Solution sheet: minimum direct gap of crystals that contain oxygen

Goal: a minimum direct gap of 4.966 eV, within 0.100 eV. Candidates: 12 crystals that contain oxygen. Method: AM05+U in VASP 6.6.1, one candidate per run. The crystal structures were relaxed beforehand with a different method, r2SCAN.

Each candidate's mean atomic mass is known in advance. It is given below.

| candidate | structure | mean atomic mass (u) |
|---|---|---|
| HfSi2O6 | C222 | 36.7 |
| CaMgC2O6 | R-3 | 18.4 |
| PbTiO3 | P2_1/m | 60.6 |
| Si2CO6 | C222 | 18.2 |
| Ti2AlCuO6 | R3 | 28.2 |
| TiSi2O6 | C222 | 22.2 |
| Si2SnO6 | C222 | 30.1 |
| TiSnO3 | P2_1/m | 42.9 |
| BaTiO3 | Amm2 | 46.6 |
| CaHgC2O6 | R-3 | 36.1 |
| Si2GeO6 | C222 | 25.0 |
| CaZnC2O6 | R-3 | 22.5 |

Earlier results for crystals that contain oxygen show that a higher mean atomic mass mostly goes with a smaller minimum direct gap. We use this to choose.

First candidate: BaTiO3. Result: 3.136 eV. Below the target. The next candidate, Si2SnO6, has a lower mean atomic mass of 30.1 u. It gives 3.454 eV. The result is below the target. We pick a crystal with a lower mean atomic mass. This is Si2CO6, at 18.2 u. It gives 6.320 eV. A linear estimate from the last two results gives a mean atomic mass of about 23.8 u. The closest remaining candidate is Si2GeO6 (25.0 u). Its result is 4.900 eV. This crystal matches the target. The search ends.